Matching the band gap of Cd2Sb2O7 (Fd-3m) to a goal through the biaxial strain in the (001) plane

The question here is at which biaxial strain in the (001) plane the band gap of Cd2Sb2O7 (Fd-3m) reaches 0.460 eV, within 0.008 eV. We answer it with PBE calculations in GPAW. The available settings are limited to -3, -2, -1 and 0 %.

The first calculation is done at 0 %. It comes out at 0.405 eV. The value from the first run, made at one end of the range of settings, is too low. The remaining candidates all lie on one side of it. Taking -2 % next, we get 0.515 eV. Drawing a straight line through the last two results, we expect the target near -1.0 %. We take the closest available setting, -1 %, and get 0.463 eV. That is within the tolerance, so the search ends here.